A target band gap among crystals of space group P2_1/c that contain oxygen

We search 16 crystals of space group P2_1/c that contain oxygen for a band gap of 7.8 eV, within 0.2 eV, calculating one candidate after another with HSE06@PBE as implemented in GPAW 26.7.0. The geometries were taken from an earlier relaxation carried out with PBE.

The mean atomic mass is already known for each candidate and is listed below.

```
candidate  mean atomic mass (u)
HfSnO4                       60
MgSiO3                       20
LuTaO4                       70
HfSiO4                       45
ZrGeO4                       38
Y2ZrZnO6                     43
Pb2O3                        92
LiLa2RuO6                    48
TeSeO6                       38
NbNO                         41
LiYO2                        32
HfGeO4                       53
Li2SO4                       16
Pb2Bi2O5                    101
SnPO3                        40
Ba2Bi2O5                     86
```

Among crystals of space group P2_1/c that contain oxygen, earlier results indicate that the mean atomic mass and the band gap tend to move in opposite directions. This is used to guide the choice.

1. Starting with LiYO2, the calculation gives 5.7 eV.
2. With the result below the target, we try Li2SO4, whose mean atomic mass of 16 u is lower. Its result is 7.9 eV.

That settles it: this is the crystal the search set out to find.